The task is to find the share of Ga replaced by In at which the band gap of Al2Ga3As3P2 (Cm) reaches 0.72 eV, within 0.01 eV. Calculations with PBEsol in Quantum ESPRESSO answer it. The search is limited to 0, 33.3, 66.7, 83.3 and 100 %. Runs cannot be made at any other setting.

First run: at 83.3 %, the value is 0.56 eV. The value is too low. With only one run, the right direction is unclear. The second run, at 100 %, gives 0.46 eV. A linear estimate from the last two runs points to about 57 %. The closest setting that can be used is 66.7 %. The result there is 0.72 eV. This lies within the tolerance. The search took three runs.